A search was undertaken among 11 crystals that contain oxygen for a band gap of 1.5 eV, within 0.1 eV. Candidates are treated individually, with DD-r2SCANH+SOC in the unnamed plane-wave code. The structures used here were relaxed beforehand with HSE06.

The mean atomic mass of each candidate is already known and is listed in the following table.

| candidate | mean atomic mass (u) |
|---|---|
| LaCuO2 (R-3m) | 59 |
| Zn2SiSnO6 (R3) | 37 |
| Sr3MgO4 (Pm-3m) | 44 |
| HfZn2SnO6 (R3) | 52 |
| Sr3CdO4 (Pm-3m) | 55 |
| TiZn2SnO6 (R3) | 39 |
| SrCu4PbO4 (I-4m2) | 61 |
| BaSr3O4 (Pm-3m) | 58 |
| Cu2PbO2 (I4_1/amd) | 73 |
| Zn2GeSnO6 (R3) | 42 |
| SrCu2O2 (I4_1/amd) | 49 |

The choice among the candidates draws on earlier results for crystals that contain oxygen, in which those with a higher mean atomic mass mostly have a smaller band gap.

The first candidate is LaCuO2, whose band gap comes out as 4.5 eV. Because the result is too high, a candidate with a higher mean atomic mass followed, namely Cu2PbO2 with 73 u. The calculated value is 1.4 eV. This crystal is therefore the one sought, and the search is concluded after two runs.